Of 16 crystals of space group Cm, one with a band gap of 2.75 eV, within 0.20 eV, is sought. Each candidate is calculated in turn with HSE06@PBE in GPAW 26.7.0. Before these calculations, the structures had been relaxed with PBEsol. Already available for all candidates is the mean atomic mass:

| candidate | mean atomic mass (u) |
|---|---|
| Al3InO6 | 29 |
| Al6Sb3AsP2 | 55 |
| KYCd2Cl8 | 53 |
| Al4SbAsP2 | 46 |
| Ga3SbAsP | 73 |
| Li3TaNb2O9 | 35 |
| B2AsN | 28 |
| MgZnGe2O6 | 33 |
| ZnCd3Se4 | 90 |
| SrHfTaNbO8 | 56 |
| GaIn5As3P3 | 80 |
| Ga2In3N5 | 55 |
| Na2In2SeS3 | 56 |
| Sn2Pb4Te3Se3 | 140 |
| Al7Ga2As6P3 | 48 |
| Zn6TeSe3S2 | 68 |

Earlier results for crystals of space group Cm show that those with a higher mean atomic mass mostly have a smaller band gap. This guides the choice among the candidates.

Starting with Sn2Pb4Te3Se3, the band gap comes out as 0.41 eV. Too low, so a crystal with a lower mean atomic mass is next: GaIn5As3P3, with mean atomic mass 80 u. It gives 0.83 eV. Since the last result is too low, the next candidate has a lower mean atomic mass: Al4SbAsP2, at 46 u, giving 1.36 eV. Below the target, so the choice moves to a lower mean atomic mass. B2AsN (28 u) gives 2.82 eV. This meets the target of 2.75 eV, so the search ends with this crystal.